Finding the biaxial strain in the (010) plane that gives SiGeP2O (P2_1) the wanted minimum direct gap

The goal is a minimum direct gap of 1.86 eV for SiGeP2O (P2_1), within 0.01 eV. We change the biaxial strain in the (010) plane and calculate the minimum direct gap with r2SCAN, using VASP. Only the settings 0, +0.5, +1 and +1.5 % can be used for the runs.

The search starts at 0 %, with a result of 1.73 eV. Our first run took an end setting. The value came out too low. So we can only move in one direction. We try +0.5 % and get 1.77 eV. A straight line through the last two points crosses the target near +1.62 %. The closest setting we can run is +1.5 %. It gives 1.86 eV. This is close enough to 1.86 eV. We stop after three runs.